### A target effective electron mass among crystals that contain germanium

This part records a search among 10 crystals that contain germanium for an effective electron mass of 0.53 mₑ, within 0.01 mₑ. Each candidate was calculated on its own with PBE in GPAW 26.7.0. The geometries were relaxed with PBEsol in a separate step before I ran these calculations.

Earlier calculations give the band gap for all candidates. I list them below.

| candidate | band gap (eV) |
|---|---|
| Y2MoGeS8 (I-4m2) | 0.7 |
| Li8GeO6 (R-3) | 4.3 |
| Si3GeC4 (Cm) | 2.3 |
| ZnAl2GeN4 (Pm) | 1.6 |
| Si14GeSn (P-42m) | 0.3 |
| Hf2GeO6 (C2) | 4.1 |
| Ge3CO8 (C2) | 3.5 |
| SiGeSnN4 (I2_12_12_1) | 1.7 |
| Cs2Ge2Br3Cl3 (P4mm) | 0.5 |
| Li2GeN2 (I4/mmm) | 1.4 |

I chose candidates using a trend from earlier results for crystals that contain germanium. Within this group, a larger band gap is mostly accompanied by a larger effective electron mass.

The search began with Si3GeC4, which gave an effective electron mass of 0.36 mₑ. That is too low, so I moved to a crystal with a larger band gap: Hf2GeO6, at 4.1 eV. It gave 0.58 mₑ. A linear estimate from the last two results points to a band gap of about 3.7 eV. Among those left, Ge3CO8 with 3.5 eV comes closest, and its result was 0.53 mₑ. Since this result is within the tolerance, I stopped here. This is the crystal the search was for.